This search covers 10 crystals of space group R3m that contain sulfur and looks for a longitudinal speed of sound of 4.015 km/s within 0.080 km/s, using PET-MAD-S 1.6+D3(BJ) as implemented in UPET for one candidate after another. The candidates and their known mean atomic mass are listed in the table below.

| candidate | mean atomic mass (u) |
|---|---|
| Zn2Cd3Se2S3 | 72.21 |
| Zn2Cd2SeS3 | 66.34 |
| ZnCd3Te3S | 102.18 |
| Cd3Hg2Se2S3 | 99.25 |
| BeCdSeS | 58.11 |
| Mg2Zn3SeS4 | 45.20 |
| Zn4HgSe2S3 | 71.62 |
| Zn2CdHgS4 | 71.50 |
| ZnAlPS | 38.85 |
| Zn2Cd3Te3S2 | 91.49 |

Earlier results tell us that for crystals of space group R3m that contain sulfur, the longitudinal speed of sound is mostly lower when the mean atomic mass is higher. That guides the choice here. We start with ZnAlPS, which gives 6.420 km/s. That is too high, so next we take a crystal with a higher mean atomic mass: Zn2Cd3Te3S2, whose mean atomic mass is 91.49 u. It gives 3.482 km/s. To bring the value up we choose a lower mean atomic mass: Zn2Cd3Se2S3 has 72.21 u and gives 4.150 km/s. No crystal was found in this search. The rule we followed, read together with the values calculated so far, puts the mean atomic mass of the wanted crystal between 72.21 u and 91.49 u. We have no untried candidate in that interval, so the search stops. Of everything computed, Zn2Cd3Se2S3 came nearest, with 4.150 km/s.